## Selecting one of the crystals that contain niobium by its formation energy

The question is which of 11 crystals that contain niobium has a formation energy of -2.72 eV/atom, within 0.08 eV/atom. The formation energy was calculated for one candidate at a time, with PBEsol in SIESTA 5.4.2. From earlier calculations, the mean nearest-neighbour distance is already available for all candidates:

| candidate | mean nearest-neighbour distance (Å) |
|---|---|
| Sr2NbPbO6 (P4/mmm) | 2.21 |
| TaNb2P3 (Immm) | 2.49 |
| Nb3WO8 (Cmmm) | 2.00 |
| NbGa3 (I4/mmm) | 2.68 |
| TaNbIn2O8 (P2) | 1.96 |
| Nb4WC5 (R-3m) | 2.21 |
| RbNb4O5F (P4/mmm) | 2.17 |
| HfNbCN (R3m) | 2.23 |
| KNbO3 (cubic perovskite) | 2.16 |
| Zr2HfTiNbN5 (Imm2) | 2.19 |
| Nb2CO (R-3m) | 2.19 |

As a guide, earlier results for crystals that contain niobium suggest that a larger mean nearest-neighbour distance usually goes with a higher formation energy, and candidates are chosen on that basis.

For the first candidate, Sr2NbPbO6, the formation energy comes out as -2.42 eV/atom.

Since the result is above the target, I chose a crystal with a smaller mean nearest-neighbour distance, namely KNbO3 (2.16 Å), which gave -2.71 eV/atom.

This crystal is therefore the one that was sought.